Which of 10 crystals that contain selenium reaches a volume per atom of 25.2 Å³, within 0.2 Å³? To answer this, the volume per atom is computed with PBE+D3 in GPAW 26.7.0 for one candidate at a time. The table below gives the mean atomic mass of each candidate, which is available before the search begins.

```
candidate          mean atomic mass (u)
InCuSe2 (I-42d)                    84.1
CdSe (wurtzite)                    95.7
ZnCdSeS (Pmm2)                     72.2
GaSe (P6_3mc)                      74.3
Sb2TeSe2 (R-3m)                   105.8
InSe (P6_3/mmc)                    96.9
SnSe2 (CdI2 type)                  92.2
Bi2Se3 (R-3m)                     131.0
Ga2SeS (P-3m1)                     62.6
Mg2SeS (P-4m2)                     39.9
```

The choice is guided by earlier results for crystals that contain selenium, where the volume per atom is mostly larger when the mean atomic mass is higher.

For SnSe2, the first crystal calculated, the volume per atom is 26.5 Å³. This is too high, so the next candidate should have a lower mean atomic mass. The choice is GaSe, whose mean atomic mass is 74.3 u, and it gives 25.2 Å³. With this value the crystal meets the requirement, and no further candidates need to be calculated.